Tuning the longitudinal speed of sound of ScAl3O6 (R3) through the share of Al replaced by In

To find the share of Al replaced by In at which ScAl3O6 (R3) attains a longitudinal speed of sound of 6.3 km/s, within 0.2 km/s, we performed a series of MACE-MPA-0+D3(BJ) calculations with MACE. Since runs are possible only at 0, 33.3, 66.7 and 100 %, the answer is restricted to these values.

At 66.7 %, the initial run gives 7.1 km/s. With the value above the target and only one run available, we probed the dependence with a calculation at 33.3 %, which gives 8.1 km/s. The straight line defined by the last two results crosses the target at approximately 93 %, so the next run was made at 100 %, the nearest available setting. It yields 6.3 km/s. This value lies within the tolerance, so the search was complete after three runs.